Share of P replaced by Sb and the lattice parameter a of GaInP2 (R3m)

Question: at which share of P replaced by Sb does the lattice parameter a of GaInP2 (R3m) reach 4.227 Å, within 0.030 Å? Answered by calculations with PBE in VASP. Restriction: the setting is limited to 0, 25, 50, 75 and 100 %.

Run 1 (25 %): 4.159 Å.

The value is too low. One run does not give the direction, so a second run follows at 50 %: 4.286 Å. The available settings do not reach 4.227 Å within the tolerance. The bracketing neighbours are 25 % and 50 %, and the closer of the two is 50 %, with 4.286 Å. Joining the two results by a straight line, the target corresponds to about 38 %.